To identify which of 14 films with (110) faces had an electron affinity of 4.878 eV within 0.100 eV, the candidates were calculated individually with PBE in VASP 6.6.1. The crystal structures had been relaxed beforehand with PBEsol.

The following table records the band gap of the candidates, taken from calculations made earlier.

```
candidate     crystal structure                     film  band gap (eV)
InN(110)            zinc blende                    8.8 Å            0.5
SiGeO4(110)              I4_1md                    6.5 Å            3.1
Zn2SO(110)               P4/mmm                    7.1 Å            0.5
MgSiN2(110)               I-42d                   14.7 Å            2.7
AlN(110)            zinc blende                    9.3 Å            2.6
CsBr(110)             CsCl type                    6.0 Å            4.0
TaBiO4(110)            I4_1/amd                    5.3 Å            3.2
CuBS2(110)                I-42d                    3.5 Å            2.1
GaInP2(110)              Pmn2_1                   10.7 Å            1.2
Mg2CdO3(110)             I4/mmm                    4.4 Å            1.4
CsCl(110)             rock salt                   12.2 Å            4.2
AlSb(110)           zinc blende                   10.9 Å            0.5
ZnGeP2(110)               I-42d                    3.8 Å            1.3
AlIn2N3(110)                  –  11 Å, Al at the surface            0.3
```

For films with (110) faces, previous results indicated that the band gap and the electron affinity mostly moved in opposite directions, those with a larger band gap having a smaller electron affinity. This informed the selection.

Zn2SO(110) was calculated first, and its electron affinity was found to be 4.617 eV. Being too low, the result led to the choice of AlIn2N3(110), a crystal with a smaller band gap of 0.3 eV, which yielded 4.890 eV. This crystal matched the target of 4.878 eV, and the search ended after two runs.